The task was to find, by calculation with PET-OMat-S+D3(BJ) in UPET 0.3.1, the biaxial strain in the (0001) plane at which AlInSn2O6 (R3) has a density of 6.24 g/cm³ within 0.01 g/cm³. Keep in mind that we can run it at -1, -0.5, 0, +0.5 and +1 %, and at no other setting.

At 0 %, the first calculation gave 6.31 g/cm³.

The value so far is too high. Since stretching a crystal usually lowers its density, the next setting belongs on the side that corrects this, so I tried +1 %, which gives 6.25 g/cm³. That meets the target within the tolerance, so there was no need to go further. In all, the search used two runs.